At which strain along [0001] under uniaxial stress does the volume per atom of TiNbAlC (P-3m1) reach 14.20 Å³, to within 0.02 Å³? Calculations with r2SCAN in VASP answer the question. The available runs cover -4.5, -3, -1.5 and 0 % and nothing in between.

At -4.5 %, the first calculation yields 13.88 Å³. The value so far is too low. Since stretching a crystal usually gives it more volume, the next setting to try is -1.5 %, which gives 14.08 Å³. Treating the change between the last two runs as linear, we expect the target near +0.3 %. The run at 0 %, the nearest available, gives 14.19 Å³. The value meets the target of 14.20 Å³ within the tolerance. The search is complete after three runs.